This workflow looks for the biaxial strain in the (0001) plane that brings the density of Ta2NbWC4 (P-6m2) to 13.3 g/cm³, with a tolerance of 0.1 g/cm³. The calculations use r2SCAN in VASP. Runs are available only at the following settings: -3, -2, -1 and 0 %.

Starting at 0 %, the calculation returns 12.7 g/cm³. A result that is too low can be corrected with a known relation, namely that stretching a crystal usually lowers its density. Following it, the search continues at −1 %, which gives 12.9 g/cm³.

From the last two runs, a linear estimate puts the target at about −3.0 %. The run is made at −3 %, the nearest available setting, and gives 13.3 g/cm³. That is close enough to the target of 13.3 g/cm³, and the search stops after three runs.